### Pressure required for a given minimum optical phonon frequency of KPb2PCl2 (P-6m2)

The question is which pressure brings the minimum optical phonon frequency of KPb2PCl2 (P-6m2) to 35.9 cm⁻¹, within 1.0 cm⁻¹. It is answered by PET-MAD-S 1.6 calculations carried out with UPET 0.3.1. Runs are available at 0, 2, 4, 6 and 8 GPa and at no intermediate or further settings.

The first run, at 6 GPa, gives 51.8 cm⁻¹. This is too high. Since one run does not show which direction to go, a second run is made at 4 GPa. It gives 47.7 cm⁻¹. The straight line through the two most recent results crosses the target at about -1.8 GPa. At 0 GPa, the nearest setting available, the result is 36.3 cm⁻¹. This is within the tolerance, so the search ends after three runs.